Aim: find the pressure at which Ga3AlAs4 (Amm2) has a maximum zone-centre phonon frequency without LO shift of 393.5 cm⁻¹ (tolerance 2.0 cm⁻¹). Method: PBE, run in VASP 6.6.1. We are restricted to 0, 2, 4, 6 and 8 GPa. Any other setting cannot be run.

First run at 0 GPa: 350.6 cm⁻¹. A value below the target at the end of the range leaves only one direction open. The run with 2 GPa comes next and gives 363.1 cm⁻¹. From a linear estimate the target lies at about 6.9 GPa. The run at 6 GPa, as near as is available, gives 384.9 cm⁻¹. Drawing a straight line through the last two points puts the target near 7.6 GPa. The closest setting on offer is 8 GPa. Result: 394.6 cm⁻¹. Inside the tolerance, so search finished. Total: four runs.